Which of 13 crystals that contain lanthanum has a minimum direct gap of 5.0 eV, within 0.1 eV? The minimum direct gap is calculated with mBEEF in VASP, one candidate at a time.

We already have the mean atomic mass for all candidates, as listed here.

```
candidate,mean atomic mass (u)
LaInSe3 (Pnma),98
LaLu2YO6 (P4/mmm),67
LaGaO3 (cubic perovskite),51
La2O3 (P-3m1),65
LaScSe3 (Pnma),84
La2MgHfO6 (R3),58
LaYAl2O6 (P4/mmm),38
LaVO4 (I4_1/amd),42
LaLuSe3 (Pnma),110
LaSO (Cmce),62
LaYIn2O6 (P4/mmm),55
LaYSc2O6 (P4/mmm),41
LaYSe3 (Pnma),93
```

The choice is guided by a trend seen earlier for crystals that contain lanthanum. Those with a higher mean atomic mass mostly show a smaller minimum direct gap.

The search begins with LaLuSe3, whose minimum direct gap is 2.3 eV. Since the value lies below the target, we take La2MgHfO6, whose mean atomic mass is lower at 58 u. Its result is 5.0 eV. This crystal is the one that was looked for, so the search stops here.